Which pressure gives NaLiBrCl (R3m) a band gap of 5.88 eV, within 0.01 eV? Calculations with LAK in VASP 6.6.1 will tell us. The runs available to us cover 0, 0.5, 1 and 1.5 GPa, and nothing in between.

Our first run is at 0.5 GPa, and it returns 5.78 eV. Since the value is below the target and one run doesn't show the direction, we add a second run at 0 GPa, which gives 5.70 eV. A linear estimate from the last two runs points to about 1.12 GPa. Taking the nearest available setting, 1 GPa, we get 5.83 eV. From a linear estimate based on the last two runs, the target should be near 1.38 GPa, so the next run is at 1.5 GPa, the nearest available, giving 5.88 eV. So we are within the tolerance of the target and can stop here.